# Finding the share of Al replaced by In that gives Al3GaO6 (R3) a target lattice parameter a

Which share of Al replaced by In gives Al3GaO6 (R3) a lattice parameter a of 5.07 Å, within 0.03 Å? We address this with vdW-DF-cx calculations in SIESTA. Calculations are available only at 0, 33.3, 66.7 and 100 %.

At 0 %, the first calculation yields 4.87 Å.

A value that is too low results from the first, extreme setting. Only the settings on one side stay in play. 33.3 % follows and gives 5.09 Å. With this result inside the tolerance, the search stops.